# Finding the biaxial strain in the (001) plane that gives Mg3BN3 (P4/mmm) a chosen minimum direct gap

The question here is at which biaxial strain in the (001) plane the minimum direct gap of Mg3BN3 (P4/mmm) reaches 1.69 eV, to within 0.01 eV. We answer it with AK13 calculations in VASP 6.6.1. Keep in mind that a different method, r2SCAN, was used to relax the crystal structures before these calculations were done. Keep in mind that the search is limited to the settings -3, -2, -1 and 0 %, because runs can only be carried out at these.

Our first calculation is at 0 %. The result is 1.95 eV.

With the starting setting at one extreme and its result too high, the remaining options all lay in one direction. Following that direction, −1 % was run next and gave 1.87 eV.

From a linear estimate based on the last two runs, about −3.3 % should reach the target. The closest setting available is −3 %, giving 1.69 eV.

This meets the target within the tolerance, and the search stops here. All together, three runs were made.